## Setting the biaxial strain in the (001) plane to reach a wanted minimum direct gap for GaAlN2 (Cm)

In this exercise we ask at which biaxial strain in the (001) plane the minimum direct gap of GaAlN2 (Cm) reaches 3.250 eV, within 0.007 eV. We answer it with LDA calculations in SIESTA 5.4.2. Before these calculations, the crystal structures had been relaxed with r2SCAN. The available settings are limited to -2.4, -1.6, -0.8 and 0 %.

Run one is at 0 % and yields 3.108 eV. We began at one end of the range and got a value below the target. The search can only continue in one direction now. Trying −0.8 % gives 3.167 eV. A straight line through the last two runs reaches the target at about −1.93 %. The nearest available setting is −1.6 %, and it gives 3.214 eV. From the last two results, a straight line suggests about −2.21 %. So we try −2.4 %, the nearest available setting. The result is 3.252 eV. The result falls within the tolerance, so the search is finished after four runs.

All of the runs so far are collected in the following table, listed in the order they were made.

| strain (%) | minimum direct gap (eV) |
|---|---|
| 0 | 3.108 |
| −0.8 | 3.167 |
| −1.6 | 3.214 |
| −2.4 | 3.252 |